Among 15 crystals that contain germanium, we seek one whose density is 5.22 g/cm³ within 0.30 g/cm³, calculating candidates one by one with PBE in VASP. For each candidate, the mean atomic mass is available beforehand, as shown below.

| candidate | structure | mean atomic mass (u) |
|---|---|---|
| MoGe | Pmma | 84 |
| CrMoGe4 | P4/mmm | 73 |
| Ge3AsN | Pm-3m | 61 |
| TiMoGe4 | Cmmm | 72 |
| Ge5As | F-43m | 73 |
| Li2Ge4N | P4/mmm | 45 |
| Ti6Ge | P-62m | 51 |
| CaGe4N | F-43m | 57 |
| Ca5GeN2 | I4/mmm | 38 |
| Ge2Sb | F-43m | 89 |
| Mg2Ge2N | P4mm | 42 |
| GeBr5 | P-62m | 79 |
| Tl3Ge2H | P-6m2 | 127 |
| Si4Ge | P3m1 | 37 |
| Ta2GeO | P-4m2 | 113 |

In earlier results for crystals that contain germanium, the mean atomic masses and densities have mostly risen together, a higher mean atomic mass usually meaning a higher density. The selection follows this pattern.

We begin with MoGe, which gives 9.18 g/cm³.

As the result exceeds the target, the next candidate should have a lower mean atomic mass. Mg2Ge2N, with 42 u, yields 3.13 g/cm³.

Joining the last two results by a straight line suggests a mean atomic mass near 57 u. Among those left, CaGe4N (57 u) is the nearest and gives 5.07 g/cm³.

This is the crystal that was sought, and the search ends after three runs.